# On the choice of share of Cd replaced by Zn for a given lattice parameter c of MgCdTe2 (R3m)

The aim is to find the share of Cd replaced by Zn at which the lattice parameter c of MgCdTe2 (R3m) reaches 22.0205 Å, within 0.0200 Å. This is determined by a series of PBEsol calculations in VASP 6.6.1. Calculations are available only at the following settings: 0, 25, 50, 75 and 100 %.

The search begins at 100 %, where the result is 21.8449 Å. The initial calculation was made at an extreme setting and produced a value below the target. This leaves only settings on one side, and the search proceeds to 50 %, for which the result is 22.0639 Å. With the target bracketed by the runs at 50 % and 100 %, the calculation is repeated at 75 %, which lies in between, and gives 21.9476 Å. Although 22.0205 Å lies between the results for 50 % and 75 %, which are adjacent among the available settings, neither result falls within the tolerance. Of the two, 50 % comes closest, with 22.0639 Å. Interpolating linearly gives an estimate of about 59 %.